Among 12 crystals of space group P6/mmm, I looked for one with a density of states near the Fermi level of 0.36 states/eV per atom (within 0.02 states/eV per atom), calculating the candidates one after another with PW91 in GPAW.

For each candidate, the volume per atom is known from previous calculations and is shown below.

```json
[
  {"candidate": "HfBe5", "volume per atom (Å³)": 10.22},
  {"candidate": "HfB2", "volume per atom (Å³)": 9.97},
  {"candidate": "LaCu2", "volume per atom (Å³)": 20.98},
  {"candidate": "TiB2", "volume per atom (Å³)": 8.56},
  {"candidate": "Si2Sn", "volume per atom (Å³)": 20.65},
  {"candidate": "HfGa2", "volume per atom (Å³)": 17.64},
  {"candidate": "ScB2", "volume per atom (Å³)": 10.02},
  {"candidate": "MnB2", "volume per atom (Å³)": 7.60},
  {"candidate": "LaPb2", "volume per atom (Å³)": 32.22},
  {"candidate": "ZrBe5", "volume per atom (Å³)": 10.42},
  {"candidate": "ZrB2", "volume per atom (Å³)": 10.25},
  {"candidate": "HfC2", "volume per atom (Å³)": 9.75}
]
```

The choice of candidates is guided by earlier results for crystals of space group P6/mmm, in which a larger volume per atom has mostly gone together with a higher density of states near the Fermi level.

For the first candidate, LaPb2, the calculated density of states near the Fermi level is 0.73 states/eV per atom. Being too high, this calls for a candidate with a volume per atom that is smaller. Si2Sn, at 20.65 Å³, gives 0.60 states/eV per atom. As the result lies above the target, the search continues with ZrBe5, where the volume per atom is smaller at 10.42 Å³, and obtains 0.26 states/eV per atom. Being too low, this calls for a candidate with a volume per atom that is larger. HfGa2, at 17.64 Å³, gives 0.37 states/eV per atom. This is the one we were after, which ends the search after four runs.